To find the biaxial strain in the (001) plane at which Sn (diamond) attains a volume per atom of 34.66 Å³, within 0.02 Å³, we performed a series of GFN1-xTB calculations with tblite. Since runs are possible only at -1, -0.5, 0, +0.5 and +1 %, the answer is restricted to these values.

The first calculation, at 0 %, gives 34.43 Å³. It is known that stretching a crystal usually gives it more volume. As the current result was too low, this pointed to +0.5 % as the next setting, and the run there gave 34.54 Å³.

From a linear estimate through the previous two runs, the target should lie at about +1.05 %. The closest setting that can be used is +1 %, and it gives 34.65 Å³. This value lies within the tolerance, so the search was complete after three runs.

All calculations referred to in the preceding paragraphs are gathered in the table below, listed chronologically.

```json
[
  {"strain (%)": 0, "volume per atom (Å³)": 34.43},
  {"strain (%)": 0.5, "volume per atom (Å³)": 34.54},
  {"strain (%)": 1, "volume per atom (Å³)": 34.65}
]
```